This search looks among 16 crystals of four elements for one whose mean nearest-neighbour distance is 2.354 Å within 0.030 Å, calculating candidates one by one with revPBE in VASP 6.6.1.

The candidates and their known mean atomic mass are listed below.

```
candidate           mean atomic mass (u)
Zr2Si3GeN8 (R-3m)                   32.2
YSc2InN4 (I4/mmm)                   43.7
Ba2NbInO6 (P4/mmm)                  57.8
YSc2AlN4 (I4/mmm)                   32.7
Hf2Si2PCl (P4mm)                    79.9
CaLaRu2O6 (Fm-3m)                   47.7
Cu2ZnSnS4 (I-4)                     54.9
SiGeSn2O8 (P-1)                     38.8
Cu2HgSnS4 (I-4)                     71.8
Ba3MgNb2O9 (P-3m1)                  51.1
TiAl2W3C2 (P3m1)                    84.7
Mg2MoBrN2 (P-6m2)                   42.1
Mg2MoN2F (P-6m2)                    31.9
SnPbBiSb (R3m)                     164.2
Sr2ZrGeO6 (Fm-3m)                   43.5
Sr3MgNb2O9 (P-3m1)                  41.1
```

For crystals of four elements, earlier results indicate that the mean nearest-neighbour distance is mostly larger where the mean atomic mass is higher, and the search made use of this.

The first calculation, for Mg2MoBrN2, yields 2.232 Å.

With the result too low, the search moves to Cu2ZnSnS4, whose mean atomic mass of 54.9 u is higher, and obtains 2.368 Å.

The search thus ends with this crystal as the one that was sought.